Using the unnamed code with r2SCAN, we locate the pressure at which KNa3Ga6 (I4mm) reaches a lattice parameter a of 5.9580 Å to within 0.0080 Å. The available settings are limited to 0, 1.5, 3 and 4.5 GPa.

The first run, at 3 GPa, gives 5.8389 Å. So far the result is too low. From physics, pressure usually shortens the lattice parameters. This points to 1.5 GPa, and the run gives 5.8947 Å. From a straight line through the two most recent runs, the target lies at roughly -0.2 GPa. At 0 GPa, the closest available setting, we find 5.9599 Å. This value is within the tolerance, which ends the search.